We sought the crystal among 11 crystals of space group R3m that contain sulfur whose minimum direct gap is 2.1 eV, within 0.1 eV. The minimum direct gap was calculated for one candidate at a time with r2SCAN in VASP 6.6.1. All structures were first relaxed with PBEsol, a method other than the one used here.

Each candidate is listed below with its known mean atomic mass.

| candidate | mean atomic mass (u) |
|---|---|
| Cd2SeS | 84.0 |
| Cd4Te2SeS | 102.0 |
| MgCd3HgS5 | 72.2 |
| Zn4CdS5 | 53.4 |
| Cd2TeS | 96.1 |
| Mg5SeS4 | 32.9 |
| LiSbSO | 44.2 |
| Be3Hg2Se3S2 | 72.9 |
| LiAlS2 | 24.5 |
| Zn2Cd5S7 | 65.5 |
| Cd3Hg2SeS4 | 94.6 |

The search is guided by a trend seen in earlier results for crystals of space group R3m that contain sulfur. In these, a higher mean atomic mass is mostly accompanied by a smaller minimum direct gap. For the first candidate, Cd3Hg2SeS4, the minimum direct gap came out as 0.3 eV. Since the value was below the target, we chose a crystal with a lower mean atomic mass. The choice was Zn4CdS5, at 53.4 u, which gave 2.2 eV. It is therefore the crystal that was looked for. The search required two runs.